I want the biaxial strain in the (001) plane at which AlGa3P4 (P-43m) has a volume per atom of 19.675 Å³, to within 0.050 Å³. To find it, I run PBEsol calculations in VASP 6.6.1. For the calculations, I am limited to -2.4, -1.2, 0, +1.2 and +2.4 %.

The first run, at +1.2 %, gives 20.440 Å³.

-1.2 % is the next setting I try, because the value is too high and stretching a crystal usually gives it more volume. It yields 19.920 Å³.

A straight line through the last two runs reaches the target at about -2.3 %. The nearest available setting is -2.4 %, which gives 19.648 Å³.

With this I have met the target of 19.675 Å³ after three runs.

I collect all of these runs in the following table, in the order in which I made them.

```
strain (%)  volume per atom (Å³)
1.2                       20.440
-1.2                      19.920
-2.4                      19.648
```